A search among crystals that contain molybdenum for a given longitudinal speed of sound

To find a crystal among 10 crystals that contain molybdenum whose longitudinal speed of sound equals 6.5 km/s within 0.1 km/s, we calculated the longitudinal speed of sound candidate by candidate using LDA in VASP 6.6.1. The candidates and their volume per atom, taken from earlier calculations, are summarised in the following table.

| candidate | structure | volume per atom (Å³) |
|---|---|---|
| Al5AgWMo | P4/mmm | 14.9 |
| NaMoO3 | cubic perovskite | 11.3 |
| WMoN2 | Pmm2 | 9.9 |
| Li2ZrMoO6 | R-3 | 10.5 |
| HfMoSi2 | Pmm2 | 15.5 |
| AlOs2Mo | Heusler | 14.0 |
| NiMo3 | Pm-3n | 13.8 |
| PtMoSi | half-Heusler | 16.6 |
| TiMoSi2 | Pmmm | 13.8 |
| MoSn2 | P6_222 | 18.8 |

The choice of candidates was guided by earlier results for crystals that contain molybdenum, in which a larger volume per atom mostly goes together with a lower longitudinal speed of sound.

The search started with WMoN2, whose longitudinal speed of sound comes out as 7.0 km/s.

The value exceeds the target, and we therefore selected NaMoO3, whose volume per atom of 11.3 Å³ is larger. Its calculation gives 8.6 km/s.

Against the rule of thumb, NaMoO3 yields a value further from the target, so the volume per atom alone cannot account for the trend. We continued with the candidates still left. As the value lies above the target, the search continued with PtMoSi, which has a larger volume per atom of 16.6 Å³ and gives 4.6 km/s.

A straight line through the last two results puts the target at a volume per atom of about 14.1 Å³. Of the candidates left, AlOs2Mo comes nearest, with 14.0 Å³. It gives 5.7 km/s.

As the value lies below the target, the search continued with NiMo3, which has a smaller volume per atom of 13.8 Å³ and gives 6.5 km/s.

Its value matches the target of 6.5 km/s within the tolerance, so this is the crystal that was sought.